For Cu2AgSn (Amm2), which biaxial strain in the (100) plane brings the volume per atom to 15.65 Å³, within 0.02 Å³? We calculate it with PET-MAD-S 1.6, using UPET. The available runs are at -1.5, -0.75, 0, +0.75 and +1.5 % only.

The first calculation is at 0 %, and it gives 15.77 Å³.

So far the result is too high. The physics helps here: stretching a crystal usually gives it more volume. Following that, we run -0.75 % and obtain 15.65 Å³. That is inside the tolerance. No further runs are needed.